At what biaxial strain in the (001) plane does the volume per atom of Sn4PbSe5 (I4/mmm) come to 28.925 Å³, within 0.090 Å³? This is answered by calculations with r2SCAN, carried out in VASP. The data set contains runs for -1.2, 0, +1.2 and +2.4 %, and for no other settings.

A first run is made at 0 %. It gives 27.690 Å³.

At this point the value is too low. The search continues on the side given by the fact that stretching a crystal usually gives it more volume, which leads to +2.4 % and a result of 28.916 Å³.

Since this falls within the tolerance, the search is complete.